The aim is to find, among 12 crystals that contain bismuth, one whose transverse speed of sound equals 2.12 km/s within 0.04 km/s. Candidates are calculated one at a time with PET-OMat-S, using UPET. The following table lists the mean nearest-neighbour distance of the candidates, taken from earlier calculations.

\begin{tabular}{lrr}
\hline
candidate & structure & mean nearest-neighbour distance (Å) \\
\hline
Pt2BiP3 & P2\_1 & 2.38 \\
InNi2Bi & Pmn2\_1 & 2.63 \\
Ca3Ag3BiP2 & P-6 & 2.85 \\
YPtBi & half-Heusler & 2.92 \\
Al2Ga3BiAs4 & R3m & 2.51 \\
Ga5BiSb4 & Cm & 2.70 \\
AlGa2BiP4 & Pm & 2.42 \\
Ga2In2Bi3As & Pmm2 & 2.76 \\
LaBi & rock salt & 3.33 \\
CaCuBi & Pnma & 2.88 \\
AlInBiAs & Pmm2 & 2.65 \\
Be3BiN & Pmmm & 1.97 \\
\hline
\end{tabular}

The choice of candidates follows a trend from earlier results for crystals that contain bismuth: a larger mean nearest-neighbour distance mostly comes with a lower transverse speed of sound.

The calculation begins with InNi2Bi and yields 1.66 km/s. To raise the result, we select Pt2BiP3, with a smaller mean nearest-neighbour distance of 2.38 Å. Its value is 2.61 km/s. A straight line through the two most recent results meets the target at a mean nearest-neighbour distance near 2.51 Å. The nearest remaining candidate, Al2Ga3BiAs4 with 2.51 Å, gives 2.44 km/s. The results indicate that the wanted crystal should have a mean nearest-neighbour distance between 2.51 Å and 2.63 Å, in line with the rule used to select candidates. None of the candidates not yet computed lies in this range. The closest value obtained was 2.44 km/s, for Al2Ga3BiAs4, with 2.12 km/s as the target. The search comprised three runs in total.